Selection of a crystal by volume per atom from crystals of two elements

Calculations with SevenNet-l3i5 in SevenNet are made for one candidate at a time, to find which of 13 crystals of two elements has a volume per atom of 28.26 Å³ within 0.60 Å³.

Each candidate is listed below with its mean atomic mass, known in advance.

| candidate | mean atomic mass (u) |
|---|---|
| PtSn2 (P31m) | 144.17 |
| AuPd (P4/mmm) | 151.69 |
| SnPb3 (R3m) | 185.08 |
| CaZn5 (P6/mmm) | 61.16 |
| AgPb3 (Fm-3m) | 182.37 |
| CrN (I4/mmm) | 33.00 |
| PtSi4 (Ccce) | 61.48 |
| PdBi2 (C2/m) | 174.79 |
| InAg (Pm) | 111.34 |
| SiGe (Pm) | 50.36 |
| SiSn (P-6m2) | 73.40 |
| Mn3Sn (P6_3/mmc) | 70.88 |
| NbRh (Pmma) | 97.91 |

Earlier results for crystals of two elements show that a higher mean atomic mass mostly goes with a larger volume per atom. This is used to guide the choice.

As the first candidate, Mn3Sn is calculated, and its volume per atom comes out as 14.26 Å³.

This is too low, so a crystal with a higher mean atomic mass is taken next: AuPd, with 151.69 u. It gives 16.73 Å³.

As the value is too low, SnPb3 is calculated next, its mean atomic mass being higher at 185.08 u. The result is 42.56 Å³.

With a straight line through the last two results, the target is placed at a mean atomic mass of about 166.59 u. Of the candidates left, PdBi2 is nearest, at 174.79 u, and the result is 26.13 Å³.

A straight line through the last two results places the target at a mean atomic mass of about 176.12 u. Of the remaining candidates, AgPb3 comes nearest (182.37 u) and gives 28.42 Å³.

The crystal sought is thus found after five runs.